The aim of this part of the work was to locate the pressure for which the lattice parameter a of CdP2 (Pna2_1) equals 9.7555 Å within a tolerance of 0.0060 Å. The calculations were carried out with PBEsol in GPAW. Since runs are possible only at 0, 1, 2, 3 and 4 GPa, the answer is restricted to these values.

The first calculation, at 0 GPa, gives 9.8508 Å. It is known that pressure usually shortens the lattice parameters. As the current result was too high, this pointed to 2 GPa as the next setting, and the run there gave 9.7834 Å.

The straight line defined by the last two results crosses the target at approximately 2.8 GPa, so the next run was made at 3 GPa, the nearest available setting. It yields 9.7555 Å. This value lies within the tolerance, so the search was complete after three runs.